Tuning the Drude plasma energy of NiSb (NiAs type) by pressure

Which pressure gives NiSb (NiAs type) a Drude plasma energy of 6.828 eV within 0.020 eV? Calculations with PBEsol in Quantum ESPRESSO answer this. Only 0, 5, 10, 15 and 20 GPa can be used as settings for the runs.

Starting from 5 GPa gives 6.472 eV. The value is below the target. To see the direction of change, the next run is at 0 GPa, which gives 6.341 eV. A straight line through the last two results puts the target near 18.6 GPa. We run the nearest available setting, 20 GPa, and get 6.835 eV. That matches the target of 6.828 eV within the tolerance, and the search stops here.

The table gives every run in the order of execution.

\begin{tabular}{lr}
\hline
pressure (GPa) & Drude plasma energy (eV) \\
\hline
5 & 6.472 \\
0 & 6.341 \\
20 & 6.835 \\
\hline
\end{tabular}